A Debye temperature of 455.55 K, within 10.00 K, is the target of this search among 12 crystals that contain oxygen. For each candidate, the Debye temperature is obtained from a separate SevenNet-l3i5 calculation in SevenNet. The following table gives the known mean atomic mass of every candidate.

| candidate | mean atomic mass (u) |
|---|---|
| RbKNb2O6 (P4/mmm) | 40.6 |
| GaInCu2O4 (P-3m1) | 47.0 |
| SnPbBi2O6 (R-3) | 84.0 |
| LaYScAlO6 (R3) | 39.6 |
| Cd2GeSnO6 (R3) | 51.2 |
| Ce2SnO6 (P-3m1) | 55.0 |
| Na2CrO2 (Immm) | 26.0 |
| Mg4ZrSiO8 (C2/m) | 24.6 |
| YNbGe2O8 (I-4) | 37.9 |
| KLaZr2O6 (P4/mmm) | 45.6 |
| Li2TaNbO6 (R3) | 38.4 |
| LiTaNbAgO6 (R3) | 48.5 |

In earlier results for crystals that contain oxygen, the Debye temperature is mostly lower when the mean atomic mass is higher. The selection of candidates is based on this. The search starts with KLaZr2O6, which gives 524.47 K. The last result exceeds the target. A candidate with a higher mean atomic mass is therefore calculated: Ce2SnO6 (55.0 u), which yields 412.18 K. A linear estimate from the last two results places the target near a mean atomic mass of 51.4 u. The closest remaining candidate is Cd2GeSnO6, at 51.2 u, which yields 456.32 K. With this result inside the tolerance, the crystal is identified as the one sought, after three runs.